### On the choice of pressure that gives Mo (bcc) a desired lattice parameter a

We ask what pressure brings the lattice parameter a of Mo (bcc) to 3.121 Å, allowing a deviation of 0.002 Å. The answer is sought through calculations with vdW-DF-C09 in SIESTA. The calculations, however, can be carried out only at the settings 0, 2.5, 5, 7.5 and 10 GPa, and the answer must therefore be sought among these values.

A first calculation at 0 GPa yields 3.138 Å. It is known that pressure usually shortens the lattice parameters. With the current value too high, this fixes the side on which the search must continue, and the run with 5 GPa returned 3.120 Å. With this value inside the tolerance, the search comes to an end. An interpolation between the runs places the point of exactly 3.121 Å at about 4.72 GPa.